Adjustment of biaxial strain in the (0001) plane to meet a minimum direct gap specification for SiO2 (P6_422)

This memo reports a search for the biaxial strain in the (0001) plane at which SiO2 (P6_422) has a minimum direct gap of 6.41 eV, to within 0.01 eV. All runs use r2SCAN in VASP 6.6.1. Runs are available only at -2.4, -1.6, -0.8 and 0 %.

Starting at -0.8 % yields 6.45 eV.

A second point is needed to find the direction, as the value is too high. At -1.6 % it is 6.41 eV.

The result meets the target (6.41 eV) within tolerance. Search complete.